A target elastic constant C33 among crystals that contain aluminium

Target: an elastic constant C33 of 325 GPa, within 10 GPa. Candidates: 13 crystals that contain aluminium. Each is calculated in turn with PET-OMAD-S, using UPET 0.3.1. Table: formation energy for each candidate, from earlier calculations.

\begin{tabular}{lrr}
\hline
candidate & structure & formation energy (eV/atom) \\
\hline
Y4AlGaN6 & P-3m1 & -1.38 \\
Al6GaBN8 & P-42m & -1.25 \\
Al3Ga5As5P3 & P3m1 & -0.38 \\
TiNbAlC & P-6m2 & -0.69 \\
Al2In3Sb3As2 & R3m & -0.12 \\
NbAl5 & R-3c & -0.24 \\
Al2InBSb4 & P3m1 & 0.18 \\
AlN & wurtzite & -1.49 \\
YAl2GaN4 & P-42m & -1.13 \\
Al2HgTe4 & P-42m & -0.33 \\
Al4CuRh & I422 & -0.45 \\
Al3Sn & P6\_3/mmc & 0.13 \\
TiAlMo2 & P4/mmm & -0.07 \\
\hline
\end{tabular}

Since earlier results for crystals that contain aluminium mostly pair a higher formation energy with a lower elastic constant C33, the search is guided by the formation energy. Al3Ga5As5P3 is calculated first and gives 149 GPa. Too low, so next a crystal with a lower formation energy: Y4AlGaN6, at -1.38 eV/atom. It gives 334 GPa. Y4AlGaN6 meets the target of 325 GPa with 334 GPa, after two runs.